### Tuning the volume per atom of ZrHfPb2O6 (R3m) through the strain along [0001] under uniaxial stress

The task was to set the strain along [0001] under uniaxial stress so that ZrHfPb2O6 (R3m) had a volume per atom of 13.98 Å³, within 0.01 Å³. Calculations with LDA in SIESTA answered it. We could run the calculations at -0.8, 0, +0.8 and +1.6 % and at no other settings.

The search began at +0.8 %, which gave 14.04 Å³. So far the result was too high. It is known that stretching a crystal usually gives it more volume. That pointed to -0.8 % as the next setting. The run gave 13.94 Å³. A linear estimate put the target at about -0.16 %. The next run used 0 %, the nearest setting. Result: 13.99 Å³. This was within the tolerance. The search stopped.